Target: defect formation energy of 6.0 eV (tolerance 0.3 eV). Candidates: 10 point defects in crystals that contain lutetium. Method: MACE-MPA-0, MACE, one candidate per run. Values of the outward shift of the neighbours, known from earlier calculations, are:

```
candidate   crystal structure                                                               defect  mean outward shift of neighbours (Å)
Lu2O3                    Ia-3                           Lu vacancy (site 2 of 2), cell of 39 atoms                                   0.3
NaLuSeS                I4_1md                                   S-on-Se antisite, cell of 32 atoms                                   0.0
LuScTa2O8                  C2                            O vacancy (site 1 of 4), cell of 23 atoms                                   0.0
LuSi2                  P6/mmm                                         Lu vacancy, cell of 35 atoms                                   0.0
LuNi2Si2               I4/mmm  Ni vacancy, −1% biaxial strain in the (001) plane, cell of 24 atoms                                  -0.1
LuScSi2O7                  C2                            O vacancy (site 2 of 4), cell of 32 atoms                                   0.0
KLuS2                    R-3m                                          K vacancy, cell of 27 atoms                                   0.0
La2Lu2Y2O9               P3m1                    Lu-on-La antisite (site 2 of 2), cell of 45 atoms                                  -0.1
LuNiP            half-Heusler                                         Lu vacancy, cell of 23 atoms                                  -1.0
LuYTa2O8                   C2                            O vacancy (site 4 of 4), cell of 23 atoms                                   0.1
```

Earlier results for point defects in crystals that contain lutetium show that those with a larger outward shift of the neighbours mostly have a higher defect formation energy. This guides the choice of candidates.

Candidate 1: the Ni vacancy in LuNi2Si2, result 1.7 eV. Too low. Next candidate with a larger outward shift of the neighbours: the O vacancy in LuYTa2O8 (0.1 Å), result 6.2 eV. This crystal is the one that was looked for.